For In4SbP3 (I-42m), the share of P replaced by As is sought at which the lattice parameter c amounts to 12.3980 Å, with a tolerance of 0.0200 Å. Calculations with PBEsol in VASP serve to find it. The settings open to calculation are restricted to 0, 33.3, 66.7 and 100 %.

The starting point is 0 %, for which 12.0410 Å is found.
A value that is too low was obtained in the first run, which used the end point of the range of settings. The remaining settings all lie on one side of it, and 33.3 % is taken next. It gives 12.1914 Å.
From a straight line through the two most recent results, the target is expected at about 79 %. At 66.7 %, the closest setting available, 12.2808 Å is obtained.
The change was in the right sense but insufficient. A run further on, at 100 %, follows and yields 12.3841 Å.
With this result the target of 12.3980 Å is reached within the tolerance, and the search is ended.